This section looks for the strain along [11-20] under uniaxial stress at which Sc2GaInO6 (R3) has a density of 5.44 g/cm³. A deviation of 0.01 g/cm³ is allowed. The calculations use PBEsol in VASP 6.6.1. Results can be computed for -2.4, -1.2, 0, +1.2 and +2.4 %, but not for any other setting.

The first run, at 0 %, gives 5.40 g/cm³. So far the result is too low. Since stretching a crystal usually lowers its density, the next setting should be -1.2 %. The run with -1.2 % gives 5.42 g/cm³. I drew a straight line through the last two results. It meets the target at about -2.4 %. The nearest setting is -2.4 %, which gives 5.44 g/cm³. This is within the tolerance. The search is complete.